The goal is a formation energy of -0.37 eV/atom, within 0.07 eV/atom. The candidates are 12 crystals that contain indium. We calculate them one after the other with PBEsol, using VASP. Earlier calculations give the volume per atom of each candidate. The table lists them.

| candidate | structure | volume per atom (Å³) |
|---|---|---|
| In4Te3S3 | P1 | 30.651 |
| In3Sb2As | I-4m2 | 32.458 |
| Na5In3O4 | Pm | 18.974 |
| Al2In4Sb5P | P3m1 | 31.134 |
| InAg3Au3Sn | P-6m2 | 18.083 |
| InCu4Pd | F-43m | 13.336 |
| V2CrInO8 | C2/m | 12.447 |
| Al2In2SbP3 | Pm | 24.858 |
| MgIn2Si2 | P4mm | 24.863 |
| Mg2InPO2 | I4/mmm | 14.405 |
| TaInPb2O6 | I4/m | 13.559 |
| In4Sb3As | P-4m2 | 32.974 |

Earlier results for crystals that contain indium show a pattern. Those with a larger volume per atom mostly have a higher formation energy. This guides our choice.

1. Candidate 1 is In3Sb2As. We get a formation energy of -0.10 eV/atom.
2. Too high. We move to a smaller volume per atom and choose In4Te3S3, whose volume per atom is 30.651 Å³. The result is -0.37 eV/atom.

This matches the target of -0.37 eV/atom. The search ends here.